Films that contain lithium screened by work function

With PBE in CP2K, 11 films that contain lithium are calculated one at a time until a work function within 0.08 eV of 4.42 eV is found. The table below lists the mean nearest-neighbour distance of each candidate, taken from earlier calculations.

```
candidate,crystal structure,film,mean nearest-neighbour distance (Å)
Li2Au5(110),C2/m,8.0 Å,2.71
LiNiP(100),–,"8 Å, Li at the surface",2.32
LiAg(0001),–,"10 Å, Ag at the surface",2.73
LiNi2AgP2(100),–,"8 Å, Ag at the surface",2.32
Li3Sc2(11-20),–,"8 Å, Sc at the surface",3.00
Li3Ag2(11-20),–,"8 Å, Ag at the surface",2.68
LiHf3Ge2(101),–,"8 Å, Li at the surface",2.71
Li3Y2(11-20),–,"8 Å, Y at the surface",3.06
LiPb(110),CsCl type,7.6 Å,3.10
LiBC5(010),Amm2,3.8 Å,1.46
Li2Y3Ga4(11-20),–,"13 Å, Li at the surface",2.70
```

Earlier results for films that contain lithium show that those with a larger mean nearest-neighbour distance mostly have a smaller work function. This guides the choice of candidates. The calculation of Li3Y2(11-20), as first candidate, yields 3.10 eV. The result falls short of the target. The next candidate therefore has a smaller mean nearest-neighbour distance: LiNiP(100) (2.32 Å), which gives 4.38 eV. This is the crystal that was sought, and the search ends.